Using GPAW with PBE, we determined which biaxial strain in the (100) plane brings the density of Ta3VMo2C6 (Pm) to 11.55 g/cm³, allowing a deviation of 0.03 g/cm³. Runs are available at -4.5, -3, -1.5 and 0 % and at no other settings.

Starting at 0 %, we obtain 11.16 g/cm³.
Because stretching a crystal usually lowers its density, a result that is too low points towards -3 %. The calculation at that setting gives 11.56 g/cm³.
With the target of 11.55 g/cm³ now matched within the tolerance, the search ends after two runs.
An interpolation of the results places the exact target of 11.55 g/cm³ at about -2.93 %.